We determine the biaxial strain in its plane at which WTeS (single layer) has a mean nearest-neighbour distance of 2.532 Å. The tolerance is 0.001 Å. Calculations use PBE as implemented in GPAW. Calculations are available only at -1, -0.5, 0, +0.5 and +1 %.

At 0 %, the first calculation yields 2.536 Å. The result to date is too high. The next step follows from the fact that stretching a crystal usually moves its atoms apart. Setting -0.5 % gives 2.532 Å. It matches 2.532 Å within the tolerance. The search ends after two runs.